Task: find which of 9 crystals that contain tungsten has a density of 7.76 g/cm³, within 0.09 g/cm³. Density is calculated one candidate at a time with MACE-MPA-0+D3(BJ) in MACE. Known mean atomic mass for all candidates is listed below.

```
candidate         mean atomic mass (u)
WMo2S6 (Cm)                         63
WMoTeSe3 (C2/m)                    107
W3Se5S (Cm)                        109
Ta2W2O11 (R-3m)                     60
WMoS4 (C2/m)                        68
WMoTe2S2 (P-6m2)                   100
MgWO4 (P2/c)                        45
WMoSe3S (Cm)                        91
W3MoSe6S2 (Pm)                      99
```

In earlier results for crystals that contain tungsten, the mean atomic mass and the density mostly rise together. A candidate with a higher mean atomic mass is therefore expected to have a higher density.

The first candidate is WMoTeSe3, with a density of 8.26 g/cm³. The result is above target. Next is W3MoSe6S2, with a lower mean atomic mass of 99 u, giving 8.18 g/cm³. Estimating linearly, the target corresponds to a mean atomic mass of about 57 u. Ta2W2O11, at 60 u, is run next and gives 6.13 g/cm³. A straight line through the last two results puts the target at a mean atomic mass of about 91 u. Closest among those left is WMoSe3S (91 u), which gives 7.71 g/cm³. The result lies within the tolerance, so the search stops at this crystal.